# Strain along [0001] under uniaxial stress as a control on the transverse strain of BaTiO3 (R3m)

Using PBE in SIESTA 5.4.2, we look for the strain along [0001] under uniaxial stress that brings the transverse strain of BaTiO3 (R3m) to -0.078 %, allowing a tolerance of 0.020 %. Calculations are available only at the following settings: -3, -1.5, +1.5 and +3 %.

We begin at -1.5 %, where the calculation yields 0.113 %. The current value is too high, and the physics offers a clear guide here: a crystal that is stretched in one direction usually shrinks across it. Following this, the search turns to +1.5 %, where the value is -0.066 %. With the result now inside the tolerance, the search ends. It required two runs in all.